# Finding the strain along [11-20] under uniaxial stress that gives Ga3InSe4 (P3m1) a chosen band gap

The strain along [11-20] under uniaxial stress is varied until the band gap of Ga3InSe4 (P3m1), calculated with revPBE+D3(BJ) in SIESTA 5.4.2, lies within 0.02 eV of 0.41 eV. Calculations are available only at -2.4, -1.2, 0, +1.2 and +2.4 %.

Starting at 0 %, the value is 0.56 eV. The result lies above the target, and one run cannot tell which way to move. Trying +1.2 % gives 0.46 eV. The step was in the right direction but too short. Going on to +2.4 % gives 0.37 eV. Between +1.2 % and +2.4 % no further setting exists, although the target of 0.41 eV falls between their results. Neither is close enough. +2.4 % comes closest, at 0.37 eV, and a straight line through both results reaches the target at roughly +1.9 %.